### Which of the crystals of four elements has the minimum direct gap we need

My goal was to find, among 10 crystals of four elements, one whose minimum direct gap comes to 1.99 eV within 0.08 eV. I ran LDA calculations in CP2K 2026.2 for one candidate at a time.

From earlier calculations, the formation energy of each candidate is already known:

```
candidate	structure	formation energy (eV/atom)
SiGe2SnO8	C2/m	-2.1789
Ga7As2P3N2	Cm	-0.3397
Al2GaInP4	P-4m2	-0.4672
TiCdH2O4	Pm	-2.0922
YInAg2S4	I-4	-0.8811
Y2GaInO6	P-6m2	-2.9394
CaLaScO4	I4mm	-2.9906
MgZnHgS3	P3m1	-0.8517
AlGa2AsP2	I-4m2	-0.4550
SnPbTeS	R3m	-0.4062
```

From what we already know about crystals of four elements, a smaller minimum direct gap usually comes with a higher formation energy. That guided the next pick. For Y2GaInO6, my first calculation, I got 2.68 eV. That was too high. I tried SiGe2SnO8 next, with a formation energy of -2.1789 eV/atom, which is higher, and found 2.03 eV. So this is the crystal I was looking for, and I stopped after two runs.